Locating a crystal with a given effective electron mass among crystals of four elements

Among 9 crystals of four elements, which one has an effective electron mass of 0.597 mₑ, to within 0.020 mₑ? Each candidate is calculated in turn with PBE, using VASP.

The following table gives the band gap for each candidate, as found in earlier calculations.

```
candidate    structure  band gap (eV)
Ge5Te2SeS2        I4mm            0.4
Mg2ZnCd3Te6       C222            1.2
AlGa3In4N8         P-4            0.5
K2CaC2O6          R-3m            4.4
Al2CdGeO6           R3            2.5
Ba2ZrSi2O8        P4bm            4.5
NaScTi2O6        I-42m            2.1
HfSnPb2O6         P4mm            2.5
Sr2ZrHfO6         P4mm            3.4
```

For crystals of four elements, previous calculations suggest that the band gap and the effective electron mass tend to rise together. We choose the next candidate on that basis.

1. For Mg2ZnCd3Te6, the first candidate, the calculated effective electron mass is 0.103 mₑ.
2. To bring the value up, we pick a crystal with a larger band gap: Sr2ZrHfO6, at 3.4 eV. This gives 0.593 mₑ.

This crystal meets the requirement, so no further candidates need to be checked.